### Tuning the lattice parameter a of SiC (R3m) by pressure

The target is a lattice parameter a of 3.0645 Å for SiC (R3m), with an accepted deviation of 0.0010 Å. The required pressure is found from a series of LDA calculations in SIESTA 5.4.2. No setting other than 0, 1.5, 3 and 6 GPa can be used in a run.

At 0 GPa, a value of 3.0715 Å is obtained in the first run. So far the result is too high. It is known that pressure usually shortens the lattice parameters. The search is therefore moved to 1.5 GPa, and 3.0648 Å is obtained. This result is accepted as within the tolerance, and the search is concluded.